Looking for the right minimum direct gap among films that contain bismuth

Using LDA in CP2K 2026.2, we look for a crystal with a minimum direct gap of 1.73 eV, within 0.06 eV, among 10 films that contain bismuth. The candidates are calculated one by one. We start from the mean nearest-neighbour distance of each candidate, which earlier calculations provide. The values are collected below.

| candidate | crystal structure | film | mean nearest-neighbour distance (Å) |
|---|---|---|---|
| Bi2SeO2(101) | I4/mmm | 3.7 Å | 2.277 |
| BiPO4(001) | Cmcm | 10.8 Å | 1.666 |
| NaBiS2(11-20) | R-3m | 6.1 Å | 2.741 |
| AlBBiAs(11-20) | R3m | 7.9 Å | 2.195 |
| Bi2SO2(100) | I4/mmm | 3.8 Å | 2.252 |
| Na3Bi(10-10) | P6_3/mmc | 4.7 Å | 2.853 |
| BiSbTe2S(010) | Pm | 10.5 Å | 2.715 |
| ZnBi(010) | Pbca | 7.9 Å | 2.653 |
| InBi(110) | zinc blende | 9.5 Å | 2.865 |
| CdBiS2Cl(001) | Pnma | 18.8 Å | 2.560 |

Earlier results tell us something useful here: among films that contain bismuth, the minimum direct gap is mostly smaller when the mean nearest-neighbour distance is larger. The choice of candidates follows this trend.

Starting with BiPO4(001), we get a minimum direct gap of 3.64 eV.

We need a lower result, which points to a larger mean nearest-neighbour distance. Bi2SeO2(101), with 2.277 Å, gives 1.75 eV.

The result is within the tolerance, and this crystal is the one the search was after.